**Crystals of space group P2/m: selection by band gap**

Which of 12 crystals of space group P2/m has a band gap of 3.271 eV, within 0.090 eV? Candidates are run in turn with G0W0@PBEsol in VASP. Structures used here come from an earlier relaxation with PBEsol. The known mean atomic mass of each candidate is listed below.

| candidate | mean atomic mass (u) |
|---|---|
| HfTi3O8 | 37.5 |
| Nb2O5 | 38.0 |
| GaInCu2O4 | 47.0 |
| CaY2Te2Se2 | 90.1 |
| ZrGe3O8 | 36.4 |
| ScTlSeS | 90.1 |
| ZrSi3O8 | 25.3 |
| ZrSiGe2O8 | 32.7 |
| CaY2Te4 | 104.0 |
| MgAlSe2I | 67.2 |
| SiGe2SnO8 | 35.0 |
| ScAlGaInN4 | 39.1 |

The choice of candidates follows a trend seen earlier for crystals of space group P2/m. Where the mean atomic mass is higher, the band gap is mostly smaller. The search begins with ScAlGaInN4, for which the result is 2.635 eV. This is too low, so a crystal with a lower mean atomic mass is next: ZrSiGe2O8, with 32.7 u. It gives 3.556 eV. A straight line through the last two results puts the target at a mean atomic mass of about 34.7 u. Of the remaining candidates, SiGe2SnO8 (35.0 u) is nearest. It gives 3.775 eV. Contrary to the guiding rule, SiGe2SnO8 is further from the target. Other factors besides mean atomic mass are involved, and the search goes on. Since the result is above target, Nb2O5 is chosen for its higher mean atomic mass of 38.0 u. It gives 2.861 eV. Below target. The next candidate, ZrGe3O8, has a lower mean atomic mass of 36.4 u and returns 3.218 eV. The value agrees with 3.271 eV within tolerance, which identifies this crystal as the one being searched for.